We look for a minimum optical phonon frequency of 45 cm⁻¹, within 5 cm⁻¹, among 9 crystals of space group P3m1. Each candidate is calculated in turn with MACE-MPA-0 in MACE. The table below collects the volume per atom for every candidate, as found in earlier calculations.

| candidate | volume per atom (Å³) |
|---|---|
| Ge11Sn | 24.292 |
| MgGeN2 | 12.499 |
| TaGaGeC | 16.831 |
| Cd2TeSe | 33.505 |
| Cd2Hg2TeS3 | 29.251 |
| MgZn3Se2S2 | 22.812 |
| Co2NiSi2 | 11.947 |
| MgSnN2 | 14.503 |
| MgSiN2 | 11.033 |

In previous results for crystals of space group P3m1, the minimum optical phonon frequency is mostly lower when the volume per atom is larger. That trend guides which candidate to try. First calculated: Cd2Hg2TeS3, giving 23 cm⁻¹. Below the target. Next is Ge11Sn, with a volume per atom of 24.292 Å³, which is smaller. The calculation gives 37 cm⁻¹. A straight line through the last two results puts the target at a volume per atom of about 21.458 Å³. Of the crystals left, MgZn3Se2S2 comes nearest, at 22.812 Å³, and gives 44 cm⁻¹. This crystal is the one that was looked for, so the search stops here.